Setting the lattice parameter b of HSeC2 (C2/c) by varying the pressure

We ask at which pressure the lattice parameter b of HSeC2 (C2/c) reaches 9.20 Å, within 0.06 Å. We answer this with r2SCAN+D4 calculations in the unnamed code. Calculations are available only at 0, 2, 4, 6 and 8 GPa.

We start at 0 GPa. This gives 10.63 Å. The result to date is too high. The next step follows from the fact that pressure usually shortens the lattice parameters. Setting 2 GPa gives 9.74 Å.

We draw a straight line through the last two results. It reaches the target at about 3.2 GPa. At 4 GPa, the nearest option, we obtain 9.40 Å. Fitting a straight line to the last two points gives roughly 5.2 GPa. The nearest setting we can use is 6 GPa. It returns 9.19 Å. It matches 9.20 Å within the tolerance. The search ends after four runs.